### Identification of a crystal with a given formation energy from among crystals of space group P4mm

Using vdW-DF-C09 in SIESTA, the formation energy is calculated for one candidate after another, in order to find which of 10 crystals of space group P4mm reaches -1.366 eV/atom within 0.070 eV/atom. Earlier calculations give the following values of volume per atom for the candidates.

```
candidate  volume per atom (Å³)
Cu2GeSnO4                  13.3
ZrNbPb2O6                  13.8
MgTiS3                     23.2
ZrHfPb2O6                  14.3
ZrTiPb2O6                  13.4
MgTiSe3                    27.1
ZrSnPb2O6                  14.3
MgSnO2                     16.8
HfTiPb2O6                  13.2
ZnSn5O6                    17.0
```

Earlier results for crystals of space group P4mm show that those with a larger volume per atom mostly have a higher formation energy. This guides the choice of candidates. The first crystal calculated is ZrSnPb2O6, with a result of -2.155 eV/atom. As the value falls short of the target, the next candidate should have a larger volume per atom. This is ZnSn5O6, at 17.0 Å³, which gives -1.466 eV/atom. The value is too low. Taking MgTiS3 next, whose volume per atom is 23.2 Å³ and thus larger, gives -1.233 eV/atom. Since the required volume per atom should lie between 17.0 Å³ and 23.2 Å³, as the results and the guiding rule indicate, and since no untried candidate has a volume per atom in that interval, the search closes without a result. The closest value found was ZnSn5O6's, -1.466 eV/atom.